### A search of crystals of two elements for a target Fermi velocity

Our question is which of 10 crystals of two elements has a Fermi velocity equal to 2.2 ×10⁵ m/s, within a tolerance of 0.2 ×10⁵ m/s. We answer it by calculating one candidate at a time, with r2SCAN+D4 in VASP. It should be mentioned that the crystal structures were taken from an earlier relaxation with r2SCAN+D3(BJ).

To guide the search we use the mean atomic mass, which is known for each candidate and shown in the following table.

```
candidate,mean atomic mass (u)
CuSe (wurtzite),71.3
CuTe (Pmmn),95.6
CuSe (zinc blende),71.3
HgF (zinc blende),109.8
CuSe (P4/nmm),71.3
HgF (rock salt),109.8
GaSe (NiAs type),74.3
HgF (wurtzite),109.8
CuO2 (R-3m),31.8
GaSe (rock salt),74.3
```

To choose among the candidates, we can draw on earlier results for crystals of two elements. In these, crystals with a higher mean atomic mass mostly have a higher Fermi velocity.

To begin with, we calculate GaSe (rock salt) and find a Fermi velocity of 10.0 ×10⁵ m/s. Because this is too high, the next run is for CuSe (wurtzite), a crystal with a lower mean atomic mass (71.3 u). It yields 5.0 ×10⁵ m/s. The result exceeds the target. Following the rule of thumb, we move to a lower mean atomic mass and calculate CuO2, whose mean atomic mass is 31.8 u. The result is 2.3 ×10⁵ m/s. With this result we have found the crystal we were looking for, and no further candidates need to be examined.